We search 11 crystals of space group Imm2 for one whose effective hole mass equals 0.45 mₑ within 0.05 mₑ. Each candidate in turn gets a calculation with PBEsol in Quantum ESPRESSO 7.5. We know the minimum direct gap of each candidate from earlier calculations, and the table shows these values.

| candidate | minimum direct gap (eV) |
|---|---|
| Si2GeSnO8 | 2.597 |
| Al2Ga3Sb5 | 0.486 |
| Sc2AlGaN4 | 0.691 |
| Mg7Se6S | 2.526 |
| Al3B2As3P2 | 0.320 |
| AlGaInP3 | 1.410 |
| MgZn2Cd2Te5 | 1.058 |
| SiGeSn2O8 | 1.685 |
| MgCd2Te3 | 1.176 |
| Al2Ga3P5 | 1.584 |
| Al2Ga3As5 | 0.939 |

Earlier results for crystals of space group Imm2 guide the search. In these crystals, the effective hole mass is mostly larger when the minimum direct gap is larger. The search starts with MgZn2Cd2Te5, whose effective hole mass comes out as 0.21 mₑ. A larger minimum direct gap should raise the value, so we try AlGaInP3 (1.410 eV) and find 0.23 mₑ. Too low, so we pick a crystal with a larger minimum direct gap, namely Al2Ga3P5 at 1.584 eV. It yields 0.26 mₑ. This is too low, so the next candidate has a larger minimum direct gap: SiGeSn2O8, with 1.685 eV. It gives 1.37 mₑ. The search ends here without a match. The results so far, together with the rule that guides the search, place the wanted crystal at a minimum direct gap between 1.584 eV and 1.685 eV, but none of the untried candidates falls in that range. The closest result is that of Al2Ga3P5, at 0.26 mₑ.